**Finding a crystal with a chosen linear thermal expansion coefficient at 300 K among crystals of space group Cmcm**

The linear thermal expansion coefficient at 300 K should be 23 ×10⁻⁶/K, within 1 ×10⁻⁶/K. Candidates: 12 crystals of space group Cmcm, calculated in turn with PET-OMAD-S in UPET. The table lists the shear modulus of each candidate, taken from earlier calculations.

| candidate | shear modulus (GPa) |
|---|---|
| CaGe | 34.94 |
| VInO4 | 41.51 |
| InBr | 8.11 |
| VGaO4 | 57.60 |
| Al2Cu | 33.39 |
| HfSi2 | 90.48 |
| HfNi | 47.48 |
| HfSi | 79.80 |
| HfAl | 82.46 |
| ScSi | 69.78 |
| K2AgP | 13.30 |
| VAlO4 | 86.82 |

Among crystals of space group Cmcm, a higher shear modulus has mostly gone with a smaller linear thermal expansion coefficient at 300 K in earlier results. The search uses this to pick candidates.

The search starts at HfSi2, which gives a linear thermal expansion coefficient at 300 K of 9 ×10⁻⁶/K. Below target. Next is VGaO4, with a lower shear modulus of 57.60 GPa: 11 ×10⁻⁶/K. Too low, so a crystal with a lower shear modulus is next: Al2Cu (shear modulus 33.39 GPa). It gives 22 ×10⁻⁶/K. The search ends with Al2Cu at 22 ×10⁻⁶/K. Target 23 ×10⁻⁶/K, three runs in total.